The question here concerns GeO2 (P3_121): what thickness of a film with (0001) faces brings its band gap to 4.97 eV, give or take 0.03 eV? Calculations with HSE06@PBE, carried out in GPAW, provide the answer. The structures used here were not relaxed with the same method but had been relaxed beforehand with LDA. In answering it, we can draw only on calculations at 5.6, 7.5, 9.4 and 11.2 Å, the settings at which runs are possible.

The search opens with a run at 11.2 Å, and the result is 5.03 eV.

An extreme setting was used for the first run, and the value it produced is too high. This leaves settings on one side only, and the natural next step is 9.4 Å. That run gives 4.96 eV.

This meets the target of 4.97 eV within the tolerance, and so the search is finished.